For CuRu3 (P-6m2), I searched for the thickness of a film with (11-20) faces that gives a mean nearest-neighbour distance of 2.4478 Å within 0.0030 Å, using PET-OMAD-S in UPET 0.3.1. Only 4.1, 5.4, 6.8 and 8.1 Å can be run, and nothing in between.

The initial calculation at 8.1 Å gives 2.5171 Å.

Result of the first run is too high, and it was taken at the outermost setting. The search therefore continues on the only side left, with 6.8 Å, giving 2.5157 Å.

Continuing in the same direction to 4.1 Å gives 2.4487 Å.

The target was 2.4478 Å, and this result is within the tolerance, which ends the search.